## Finding the biaxial strain in the (001) plane at which Ni3Sn2Sb2 (Cm) reaches a target volume per atom

The question here is at which biaxial strain in the (001) plane the volume per atom of Ni3Sn2Sb2 (Cm) reaches 18.258 Å³, within 0.060 Å³. Calculations with PBEsol in VASP 6.6.1 are used to answer it. Within this work, runs are possible at -1.5, 0, +1.5 and +3 % and at no other settings.

At +1.5 %, the first run yields 18.060 Å³.

It is known that stretching a crystal usually gives it more volume. With the present value too low, the next run therefore uses +3 %, which yields 18.366 Å³.

Between the neighbouring settings +1.5 % and +3 %, the results bracket the target of 18.258 Å³ without either falling inside the tolerance. The search therefore finds no suitable setting. Closest is +3 %, which gives 18.366 Å³, and a straight line between the two results meets the target at about +2.5 %.